To find the share of O replaced by S that gives WO3 (ReO3 type) a longitudinal speed of sound of 5.958 km/s within 0.010 km/s, I ran vdW-DF-C09 calculations in SIESTA. The setup allows runs at 0, 33.3, 66.7, 83.3 and 100 % and at no other settings.

At 66.7 %, the first run gives 6.507 km/s. The value lies above the target. To learn which way to go, a second run was made at 33.3 %, giving 7.056 km/s. The last step went the wrong way, so the next run is at 83.3 %, on the other side. It gives 5.990 km/s.

The value moved toward the target but did not reach it. At 100 %, further along, it is 5.956 km/s. This lies within the tolerance of the target, which ends the search. Between the runs, interpolation gives 5.958 km/s at about 99.0 %.